## A search through crystals that contain germanium for a specific density

The question is which of 13 crystals that contain germanium has a density of 10.7 g/cm³, within 0.3 g/cm³. The density is calculated with PBEsol in the unnamed plane-wave code, one candidate at a time.

For each candidate the mean atomic mass is already available:

```
candidate              mean atomic mass (u)
SiGe4Sn3C8 (Fmm2)                        48
BeCu2GeSe4 (I-4)                         66
Mg2Ge2As3P (C2)                          56
HfNiGe (half-Heusler)                   103
CaAlGe (P-6m2)                           47
Ti2PdPtGe2 (P-4m2)                       90
Ge2SnPbSe4 (P4/mmm)                      98
NbNiSi2Ge2 (C2)                          59
Pd3Pt3SiGe2 (Pm)                        120
Co6SiGe2 (P-6)                           59
HfGeO4 (C2/m)                            53
GePb4C3 (P-4m2)                         117
PdIrGe2 (P2_1)                          111
```

For crystals that contain germanium, previous results suggest that the mean atomic mass and the density tend to rise together. So a candidate with a higher mean atomic mass is likely to have a higher density as well. Starting with Ge2SnPbSe4, the result is 6.6 g/cm³. To bring the value up, the next candidate needs a higher mean atomic mass. That is Pd3Pt3SiGe2, with 120 u, which gives 13.5 g/cm³. Fitting a straight line to the last two results gives a mean atomic mass of about 111 u. The remaining candidate closest to that is PdIrGe2 (111 u), and it comes out at 12.4 g/cm³. Drawing a straight line through the last two points, the target sits near a mean atomic mass of 97 u. The closest remaining crystal is HfNiGe, at 103 u, which gives 10.6 g/cm³. So this crystal is the one, found after four runs.